The goal is a mean nearest-neighbour distance of 2.7892 Å for Te (P3_121), within 0.0005 Å. We look for the strain along [0001] under uniaxial stress that gives it. The runs use HSE06 in the unnamed plane-wave code. Nothing between the listed points is computed. The available settings are -1, -0.5, 0, +0.5 and +1 %.

The search begins at 0 %, which gives 2.7941 Å.

Right now we are too high. From physics, stretching a crystal usually moves its atoms apart. So the next run should use -1 %. That run gives 2.7889 Å. That is close enough to the target. The search took two runs.